This search aims to find the thickness of a film with (10-10) faces at which BP (wurtzite) attains a band gap of 0.61 eV, to within 0.01 eV, using r2SCAN calculations in GPAW 26.7.0. Runs were possible at 8.3, 11, 13.8 and 16.5 Å and at no other settings, which limits the question to these points.

The first run, at 11 Å, gives 0.73 eV.

Since the value is too high and one point gives no direction, we try 16.5 Å next, which yields 0.61 eV. This lies within the tolerance, so the search ends here.